We determine the biaxial strain in its plane at which VBrO (single layer) has a mean nearest-neighbour distance of 2.18 Å. The tolerance is 0.01 Å. Calculations use PBEsol as implemented in Quantum ESPRESSO. Calculations are available only at 0, +1, +2 and +4 %.

At 0 %, the first calculation yields 2.13 Å. The result to date is too low. The next step follows from the fact that stretching a crystal usually moves its atoms apart. Setting +1 % gives 2.14 Å. A straight line through the last two runs reaches the target near +5.0 %. The nearest available setting is +4 %. It gives 2.18 Å. It matches 2.18 Å within the tolerance. The search ends after three runs.